For MgZnO2 (R3m), I look for the biaxial strain in the (0001) plane at which the strain normal to the plane comes to 0.744 %, within 0.100 %, using PBEsol in VASP. I can run the calculations at -2, -1, +1 and +2 % and at no other settings.

At -2 %, the first run comes out at 1.516 %. So far the value comes out too high. I choose +1 % next because a crystal that is stretched in a plane usually gets thinner across it, and it gives -0.747 %. A straight line through the last two runs reaches the target at about -1.0 %. The nearest setting available is -1 %, and it gives 0.752 %. This lies within the tolerance, so I stop the search.